For PdSe2 (Pa-3), we search for the thickness of a film with (100) faces that gives a mean nearest-neighbour distance of 2.4821 Å within 0.0010 Å, using SevenNet-0 in SevenNet. For this question, the data set offers runs at 6.3, 9.5, 12.6 and 15.8 Å and nowhere else.

At 12.6 Å, the first calculation yields 2.5020 Å. Since the value is too high and one run gives no direction, the next run goes to 9.5 Å. It returns 2.4933 Å.

The last step goes the right way but not far enough, so the next run moves on to 6.3 Å. It gives 2.4815 Å. That matches the target of 2.4821 Å within the tolerance, and the search ends after three runs.